Selecting one of the crystals of four elements by its density

The aim of this search is a density of 11.898 g/cm³ within 0.300 g/cm³ among 15 crystals of four elements. The density of each candidate was calculated individually with SevenNet-l3i5 in SevenNet. The mean atomic mass of each candidate is already known and is listed in the following table.

```
candidate    structure  mean atomic mass (u)
Ba2PbBiO6         C2/m                 78.68
AlGa3In2P6        P3m1                 54.30
TiCoCuPt          Pmmm                 91.36
AlGa4InN6           Cm                 42.06
Sr2RuBiO6         C2/m                 58.13
Cd2Ge2TeS3        Pmmm                 74.23
Ba2LaTaO6          R-3                 69.05
TiTa2W2C5       I4/mmm                 83.75
Ta4Nb2C3N3       P-62m                 82.31
SnPbTeO2          I4mm                 97.10
GaIn3As2N2          Pm                 74.01
Hf2TiSnO8         Immm                 54.30
La2TiSnO6          R-3                 54.04
Zn4Hg2TeSe5       P3m1                 98.76
Mg2Sn2SeS3          Cm                 57.65
```

I picked the next candidate using a trend seen in earlier results for crystals of four elements, where those with a higher mean atomic mass mostly also have a higher density. Starting with Hf2TiSnO8, I obtain 7.387 g/cm³. To raise the result, I turned to TiTa2W2C5, which has a higher mean atomic mass of 83.75 u. Its result is 12.932 g/cm³. The last two results, joined by a straight line, point to a mean atomic mass of about 78.26 u. Among those left, Ba2PbBiO6 is closest, at 78.68 u. It yields 7.743 g/cm³. A linear estimate from the last two points gives a mean atomic mass of about 82.74 u, so I chose Ta4Nb2C3N3, whose mean atomic mass of 82.31 u is the nearest among the remaining candidates. This gives 12.054 g/cm³. This meets the target: Ta4Nb2C3N3 has 12.054 g/cm³, and I stopped after four runs.